For V3Si (Pm-3n), the question is what share of V replaced by Cr gives a distance to the site's neighbours of 2.7265 Å, within 0.0030 Å. Runs at different settings were calculated in UPET 0.3.1 with PET-OMat-S. It should be kept in mind that runs are possible only at 0, 4.17, 8.33 and 16.67 %.

A first run is made at 16.67 %, and it gives 2.7123 Å. Since the first result was too low and it came from the setting at the very end of the range, the search had to move in the only direction left. This led to 4.17 %, which gave 2.7167 Å. The change went the right way without reaching the target. Going further, to 0 %, gives 2.7321 Å. Between 0 % and 4.17 % there are no further settings to try, and the target of 2.7265 Å lies between their results without either being within the tolerance. The closest result is 2.7321 Å, obtained with 0 %. A straight line between the two points crosses the target at about 1.5 %.

Below, the runs are shown together in one table, in the same order as they were carried out.

| share replaced (%) | mean distance to neighbours (Å) |
|---|---|
| 16.67 | 2.7123 |
| 4.17 | 2.7167 |
| 0 | 2.7321 |